### The biaxial strain in the (0001) plane required for a target density of TiWSe2S2 (P-6m2)

For TiWSe2S2 (P-6m2), the biaxial strain in the (0001) plane is sought at which the density comes to 6.49 g/cm³ within 0.02 g/cm³. The runs use rev-vdW-DF2 in VASP. Calculations are available only at the following settings: -2.4, -1.2, 0, +1.2 and +2.4 %.

At 0 %, the first run yields 6.37 g/cm³.

It is known that stretching a crystal usually lowers its density. As the value is too low, the search moves to -1.2 % and obtains 6.49 g/cm³.

This is within the tolerance, which ends the search after two runs.